**Density of KEuHfWO6 (F-43m) versus pressure: search for a target value**

The aim is to find the pressure at which the density of KEuHfWO6 (F-43m) reaches 7.95 g/cm³, within 0.01 g/cm³. Calculations with MACE-MPA-0 in MACE 0.3.16 are used. Runs can be made at 0, 1.5, 3, 4.5 and 6 GPa and at no other settings.

At 6 GPa, the first run yields 8.16 g/cm³. The result so far is too high. The search continues on the side indicated by the fact that pressure raises the density, with 3 GPa giving 8.03 g/cm³.

The last two runs, joined by a straight line, point to about 1.2 GPa. The nearest setting, 1.5 GPa, gives 7.95 g/cm³. This satisfies the target within tolerance, and the search ends.

All runs described above, in the order performed:

```
pressure (GPa)	density (g/cm³)
6	8.16
3	8.03
1.5	7.95
```